There are 10 crystals of space group P4/mmm to choose from. The aim is an elastic constant C33 of 51.6 GPa, within 2.0 GPa. Candidates are calculated one after the other with PBE+D3 in CP2K. Each candidate's mean nearest-neighbour distance is available from earlier calculations. These values appear in the table that follows.

```
candidate	mean nearest-neighbour distance (Å)
K4HI3	3.1624
BaLi4Se2I2	2.7473
Rb2IBr	3.7443
LiAgBrCl	2.7587
NaLaPI	3.0031
SrLi4Se2I2	2.6822
CaLi4Se2I2	2.6359
GaAlN2	2.0808
Cs2IBr	3.9136
K2IBr	3.6118
```

For crystals of space group P4/mmm, earlier results indicate that the mean nearest-neighbour distance and the elastic constant C33 tend to move in opposite directions. This informs which candidate to try.

1. The starting candidate is BaLi4Se2I2. The value obtained is 32.5 GPa.
2. The value is too low. A smaller mean nearest-neighbour distance is called for, so SrLi4Se2I2 comes next (2.6822 Å). The result is 34.9 GPa.
3. The result lies below the target. We therefore turn to a crystal with a smaller mean nearest-neighbour distance: CaLi4Se2I2, at 2.6359 Å. Its value is 36.7 GPa.
4. Too low. We move to a smaller mean nearest-neighbour distance and select GaAlN2, with 2.0808 Å. There the value is 389.0 GPa.

This search closes without a result after four runs. Its guiding rule and the values found so far point to a mean nearest-neighbour distance above 2.0808 Å and below 2.6359 Å. No candidate left untried lies in that window. The best approach was 36.7 GPa, for CaLi4Se2I2.